**Search among crystals of space group I-4m2 for a target transverse speed of sound**

Among 13 crystals of space group I-4m2, a transverse speed of sound of 2.854 km/s, within 0.100 km/s, is sought. Each candidate is calculated in turn with r2SCAN in the unnamed code.

Earlier calculations provide the mean nearest-neighbour distance listed below for each candidate.

```
candidate  mean nearest-neighbour distance (Å)
TiWC                                      2.05
PdSiGe                                    2.62
SrVNiAs2                                  2.59
Zn5Se2S3                                  2.37
CaCoNiGe2                                 2.50
ZrHf2TiN4                                 2.23
Mg2Cd3Se5                                 2.61
Zr2HfTiN4                                 2.22
HfPtRuSi2                                 2.46
AlGa2N3                                   1.92
Cd5Se2S3                                  2.58
CuAg2Sn                                   2.87
TiPtRuSi2                                 2.45
```

The choice is guided by earlier results for crystals of space group I-4m2: a larger mean nearest-neighbour distance usually comes with a lower transverse speed of sound.

Cd5Se2S3 is calculated first and gives 1.790 km/s. The value lies below the target, so ZrHf2TiN4 is chosen for its smaller mean nearest-neighbour distance, 2.23 Å. It yields 4.103 km/s. Drawing a straight line through the two most recent results points to a mean nearest-neighbour distance of roughly 2.42 Å. Among the candidates left, TiPtRuSi2 lies closest, at 2.45 Å, and its calculation returned 2.895 km/s. The result is within the tolerance. This crystal is the one sought, found after three runs.